Ge3SnO8 (C2/m): finding the strain along [100] under uniaxial stress that gives the wanted transverse strain

Which strain along [100] under uniaxial stress brings the transverse strain of Ge3SnO8 (C2/m) to -0.3 %, give or take 0.1 %? The calculations below, done with rigid-ion Morse in LAMMPS, settle it. As for the grid, it covers -2, -1, +1 and +2 % and nothing in between, since no other settings could be run.

Starting at +2 %, the result is -0.6 %.

The value so far is too low. Since a crystal that is stretched in one direction usually shrinks across it, the next setting to try is +1 %, which gave -0.3 %.

That matches -0.3 % within tolerance, so the search is done.